**Search over pressure for a target mean nearest-neighbour distance of Si3Ge2SnC2 (Cmm2)**

The question addressed was at what pressure the mean nearest-neighbour distance of Si3Ge2SnC2 (Cmm2) would be 2.0441 Å, with a tolerance of 0.0020 Å. It was answered by a series of PBEsol calculations in GPAW. Only the settings 0, 2.5, 5 and 7.5 GPa were accessible to the calculations.

A first calculation was carried out at 0 GPa and gave 2.0800 Å.

The current value was too high, and because pressure usually brings the atoms closer together, the search turned to the side this implied. At 5 GPa the result was 2.0552 Å.

A linear estimate put the target at approximately 7.2 GPa. The closest setting that could be used was 7.5 GPa, where the result was 2.0441 Å.

This met the target of 2.0441 Å within the tolerance, and no further runs were made.